**Finding the strain along [1-100] under uniaxial stress for a target density in WMo3N4 (P-6m2)**

Calculations with LDA in VASP 6.6.1 are used to find a suitable strain along [1-100] under uniaxial stress for WMo3N4 (P-6m2). The target is a density of 11.17 g/cm³. The tolerance is 0.01 g/cm³. Calculations are restricted to the settings 0, +1, +2 and +3 %.

Run one uses 0 %. It yields 11.23 g/cm³. The current value is too high. It is known that stretching a crystal usually lowers its density. The search therefore moves to +1 %, which gives 11.17 g/cm³. The result matches the target of 11.17 g/cm³ within the tolerance. No further runs are needed.